## Thickness of a film with (10-10) faces needed for the target minimum direct gap of CdTe (wurtzite)

Using PBE+D3 in GPAW, we search for the thickness of a film with (10-10) faces at which the minimum direct gap of CdTe (wurtzite) equals 1.11 eV within 0.04 eV. Relaxation of the structures was done earlier, with PBE. The available settings are limited to 4, 8.1, 12.1 and 16.2 Å.

The first run, at 12.1 Å, gives 1.25 eV.
Too high. One point gives no direction, so the second run is at 4 Å, giving 1.88 eV.
The last step moved away from the target. At 16.2 Å, on the other side, the result is 1.11 eV.
This is close enough to the target, and the search ends after three runs.